At which strain along [0001] under uniaxial stress does InGaZnO4 (R3m) have a volume per atom of 11.37 Å³? Tolerance 0.01 Å³. Runs use PET-OMAD-S+D3(BJ) in UPET 0.3.1. Settings are limited to -3.6, -2.4, -1.2 and 0 %. Other values cannot be run.

Run 1, at 0 %, gives 11.52 Å³. So far the value is too high. We know that stretching a crystal usually gives it more volume. That points to -1.2 %, which gives 11.47 Å³. A line through the last two points hits the target near -3.6 %. Closest option is -3.6 %. Got 11.38 Å³. The result is within the tolerance. The search is finished after three runs.